We look for the biaxial strain in the (001) plane that brings the band gap of HfO2 (P4_2/nmc) to 6.403 eV within 0.010 eV, calculating with HSE06@PBE in GPAW. All calculations start from structures that were relaxed earlier with PBE. The possible settings for a run are limited to -0.75, 0, +0.75 and +1.5 %, so the answer has to be found among these values.

We begin at 0 %, which yields 6.475 eV. The value lies above the target, and a single point does not tell the direction, so we try -0.75 % next and obtain 6.487 eV.

This went the wrong way. A run on the opposite side, at +0.75 %, gives 6.408 eV. The result lies close enough to the target of 6.403 eV, and the search stops after three runs.